The task is to find which of 10 crystals that contain copper has a shear modulus of 17.99 GPa, within 2.00 GPa. The shear modulus is calculated with MACE-MPA-0 in MACE 0.3.16, one candidate at a time.

For each candidate, the volume per atom is already known from previous calculations, and the table below gathers them.

| candidate | structure | volume per atom (Å³) |
|---|---|---|
| Ba2YCu5S6 | C2/m | 20.730 |
| Al5Cu | P2/m | 15.543 |
| Cu4SnAs | P4mm | 15.380 |
| Ga4CdCuO8 | F-43m | 11.379 |
| Mg2Zn2CdCuO6 | Cm | 12.937 |
| TiAl2Cu | P4/mmm | 14.595 |
| YCu2PS2 | I4/mmm | 20.830 |
| Cu2PS4 | I-42m | 19.564 |
| Cu2Mo | P6/mmm | 13.007 |
| Cs6CuAgO2 | P-6m2 | 40.266 |

For crystals that contain copper, previous results indicate that the volume per atom and the shear modulus tend to move in opposite directions, those with a larger volume per atom mostly having a lower shear modulus. We use this to pick candidates.

1. For Ga4CdCuO8, the first candidate, the calculation gives a shear modulus of 49.79 GPa.
2. The result lies above the target. We therefore turn to a crystal with a larger volume per atom, namely YCu2PS2 (20.830 Å³), and obtain 16.78 GPa.

The result meets the target of 17.99 GPa within the tolerance, and this crystal is the one sought.